Using PBEsol+D3(BJ) in GPAW, we look for the strain along [0001] under uniaxial stress that brings the minimum direct gap of TeO3 (R-3c) to 1.42 eV, with a tolerance of 0.02 eV. All calculations start from crystal structures relaxed with r2SCAN. The available settings are limited to -1.5, 0, +1.5 and +3 %.

At 0 %, the first calculation yields 1.52 eV. Too high so far. To see which way the value moves, we make a second run at −1.5 %, which gives 1.61 eV.

Drawing a straight line through the last two results, we expect the target near +1.7 %. We take the closest available setting, +1.5 %, and get 1.41 eV. That is within the tolerance, so the search ends here.